**Tuning the phonon-limited hole mobility at 300 K along the stress of InP (zinc blende) through the strain along [111] under uniaxial stress**

For InP (zinc blende), the strain along [111] under uniaxial stress is varied until the phonon-limited hole mobility at 300 K along the stress reaches 571.8 cm²/(V s) within 30.0 cm²/(V s), with each run calculated by PBEsol in Quantum ESPRESSO. For the mobility, the bands were fitted to HSE06 in VASP, and the electron–phonon couplings come from a GGA in Quantum ESPRESSO. The choice is limited to -2.4, -1.2, 0, +1.2 and +2.4 %, because runs were possible only at these settings.

The first run, at +1.2 %, gives 93.5 cm²/(V s).

This lies below the target. To find out which way to go, a second run is made at 0 %, and it gives 168.3 cm²/(V s).

This moved toward the target without reaching it, so we go further to -2.4 %, which gives 767.5 cm²/(V s).

A straight line through the last two runs reaches the target at about -1.6 %. The nearest available setting is -1.2 %, which gives 580.4 cm²/(V s).

The difference from the target is within the tolerance, and the search was complete after four runs.